## Search for the biaxial strain in its plane that yields a specified minimum direct gap in LiBiCl4 (single layer)

The biaxial strain in its plane at which the minimum direct gap of LiBiCl4 (single layer) reaches 3.11 eV, within 0.01 eV, is determined from calculations with PBE in CP2K 2026.2. Runs can be carried out at -1.5, -0.75, 0, +0.75 and +1.5 % and at no other settings.

At 0 %, a value of 3.14 eV is obtained. The result exceeds the target. The direction of change cannot be inferred from one run alone, so a second run is made at +0.75 %. It gives 3.11 eV. The result therefore agrees with the target of 3.11 eV within the tolerance, so no further runs were made. In total, two runs were required.